The question here is what share of Ru replaced by Al brings the lattice parameter a of ScRu (CsCl type) to 3.230 Å, to within 0.009 Å. Calculations with r2SCAN in the unnamed plane-wave code answer it. For this check, the available settings are 0, 25, 75 and 100 %, so the answer has to come from one of those.

Starting point 100 %, result 3.370 Å. The value from the first run is too high, and that run used the end setting of the range. So the only settings worth trying are on the opposite side. With 25 % the result is 3.236 Å. That is within the tolerance, so the search stops here.